To find the strain along [0001] under uniaxial stress that brings the transverse strain of MgSiO3 (R3c) to 0.56 % (within 0.05 %), I ran a series of rigid-ion Morse calculations with LAMMPS. The choice is limited to -3, -1.5, +1.5 and +3 %, so any answer has to be one of those.

I started at −1.5 %, which gives 0.26 %. The value so far is too low. Since a crystal that is stretched in one direction usually shrinks across it, the next setting to try is −3 %, and that gives 0.56 %. The result is within the tolerance around the target, which ends the search after two runs.